## Finding the pressure that gives AlGa6Sb7 (Imm2) a chosen volume per atom

Let me now determine at which pressure the volume per atom of AlGa6Sb7 (Imm2) equals 26.893 Å³ to within 0.200 Å³. I calculate it with CHGNet 0.3.0, running the chgnet package. The runs I have available cover 0, 1.5, 3 and 6 GPa and nothing in between.

At 1.5 GPa I obtain 28.650 Å³. So far the result is too high, and I know that pressure lowers the volume per atom. That points me to 3 GPa. It gives 27.745 Å³. The last step went the right way but not far enough, so I go on to 6 GPa. This gives 26.799 Å³. This is near enough to 26.893 Å³, and the search is finished. Interpolated between the runs, the setting for exactly 26.893 Å³ comes to about 5.70 GPa.

All the runs I went through are set out below in the order in which they were done.

```
pressure (GPa)  volume per atom (Å³)
1.5                           28.650
3                             27.745
6                             26.799
```